Finding the pressure that brings BaSrZr2O6 (Imm2) to a chosen band gap

We look for the pressure that brings the band gap of BaSrZr2O6 (Imm2) to 3.34 eV, within 0.01 eV, using LDA calculations in SIESTA. We take the structures as relaxed with r2SCAN and do not relax them again. Each candidate setting must come from this list: 0, 4, 8 and 16 GPa.

The search opens at 4 GPa with a result of 3.40 eV. We are above the target but cannot yet tell which way to move, so the next run uses 16 GPa and returns 3.56 eV. A straight line through the last two runs reaches the target at about −0.5 GPa. The nearest available setting is 0 GPa, and it gives 3.34 eV. This one is within the tolerance, and the search finishes.